# Tuning the minimum direct gap of Li5PS4Cl2 (Amm2) through the strain along [010] under uniaxial stress

Calculations with r2SCAN in VASP 6.6.1 locate the strain along [010] under uniaxial stress at which the minimum direct gap of Li5PS4Cl2 (Amm2) comes to 3.20 eV, accepting a deviation of 0.01 eV. We compute this quantity only at -1.5, -0.75, 0, +0.75 and +1.5 %.

The first run, at 0 %, gives 3.25 eV. Being too high, this result needs a second run to indicate the direction. At +1.5 %, we obtain 3.30 eV.

A straight line through the last two runs reaches the target at about -1.50 %. The nearest available setting, -1.5 %, gives 3.20 eV. The result meets the tolerance, and no further runs are needed.